**Determination of the pressure at which Cr5Te8 (P-3m1) attains a prescribed density**

Calculations with MACE-MPA-0, performed with MACE 0.3.16, are used to establish at which pressure the density of Cr5Te8 (P-3m1) comes to 6.421 g/cm³ within 0.020 g/cm³. The settings open to calculation are restricted to 0, 0.5, 1 and 2 GPa.

At 0 GPa, the first run yields 6.307 g/cm³. The value obtained so far is too low. Since pressure raises the density, the next run is made at 0.5 GPa, which gives 6.386 g/cm³. Although the value moved towards the target, it did not reach it. The setting is therefore taken further, to 1 GPa, which gives 6.461 g/cm³. No setting meets the tolerance. The settings 0.5 GPa and 1 GPa are neighbours, and their results enclose the target of 6.421 g/cm³ without either coming close enough. Of the two, 0.5 GPa comes closest, giving 6.386 g/cm³. Interpolating linearly between them, the target would be reached at about 0.73 GPa.